**InSe (P6_3/mmc): finding the right pressure for a target mean nearest-neighbour distance**

Looking for the pressure that puts the mean nearest-neighbour distance of InSe (P6_3/mmc) at 2.6478 Å to within 0.0010 Å, using PBE+D3(BJ) calculations in GPAW. The available settings are limited to 0, 0.5, 1, 1.5 and 2 GPa, and the answer must be sought among these.

Starting point 1 GPa, result 2.6422 Å. 0.5 GPa is the next setting to try, since the current value is too low and pressure usually brings the atoms closer together. It comes out at 2.6482 Å. That is within the tolerance, so the search stops here after two runs. For the record, interpolation between runs puts exactly 2.6478 Å at about 0.533 GPa.